For ZnGeN2 (Pna2_1), we look for the biaxial strain in the (001) plane that brings the volume per atom to 11.435 Å³, allowing a tolerance of 0.010 Å³. Each run is a calculation with PET-MAD-S 1.6 in UPET. We should keep in mind that runs can only be made at the following settings: -0.5, 0, +0.5 and +1 %.

The first calculation is done at 0 %. It gives 11.346 Å³. The value so far is too low. Since stretching a crystal usually gives it more volume, the next setting should lie on the side this indicates, and so we take +0.5 %, which gives 11.434 Å³. This is within the tolerance, and the search is complete after two runs.